**Selecting the biaxial strain in the (0001) plane for a given density in VMoN2 (P-3m1)**

For VMoN2 (P-3m1), the biaxial strain in the (0001) plane is to be found at which the density equals 8.024 g/cm³ within 0.030 g/cm³. To this end, a series of calculations is performed in VASP 6.6.1 with PBEsol. Runs were possible at -2.4, -1.2, 0, +1.2 and +2.4 % only, and the discussion below is confined to these settings.

At 0 %, the initial calculation yields a value of 7.958 g/cm³. At -1.2 %, the calculation gives 8.107 g/cm³. This setting was selected because the preceding value was too low and because stretching a crystal usually lowers its density. No available setting reproduces the target of 8.024 g/cm³ within the tolerance. The target lies between the results for the neighbouring settings -1.2 % and 0 %, yet neither is sufficiently close. The nearer of the two is 0 %, with 7.958 g/cm³, and a linear interpolation between the two results reaches the target at approximately -0.5 %.